Among 12 crystals of space group Cm, a crystal is sought whose density is 11.3 g/cm³, to within 0.2 g/cm³. For this purpose the density is calculated candidate by candidate with LDA using VASP. The mean atomic mass of each candidate is already known and is listed in the table below.

| candidate | mean atomic mass (u) |
|---|---|
| MgVPO6 | 22 |
| WMoSeS3 | 76 |
| Li2MgSiSe3S | 42 |
| In3BN4 | 51 |
| Ga2Cd3GeO8 | 48 |
| GaAlAs2 | 62 |
| BaTaNb2O6 | 60 |
| Zn4CdTe3Se2 | 91 |
| In2Cd3SiO8 | 52 |
| GaIn3N4 | 59 |
| TiTaNbAl9 | 47 |
| WSiSn | 110 |

The choice is guided by a trend seen in earlier results for crystals of space group Cm: among them, a higher mean atomic mass mostly goes with a higher density. As the first candidate, Ga2Cd3GeO8 is taken. Its density comes out as 6.8 g/cm³. This result is too low, so a crystal with a higher mean atomic mass is taken next: Zn4CdTe3Se2, with a mean atomic mass of 91 u. It gives 5.8 g/cm³. For Zn4CdTe3Se2, the result departs from the target instead of approaching it. The mean atomic mass therefore cannot be the sole guide, and the search goes on. To raise the result, a crystal with a higher mean atomic mass is required, and WSiSn, with 110 u, is selected. It gives 11.3 g/cm³. Since this value lies within the tolerance, the crystal is identified as the one that was sought, three runs having been made in all.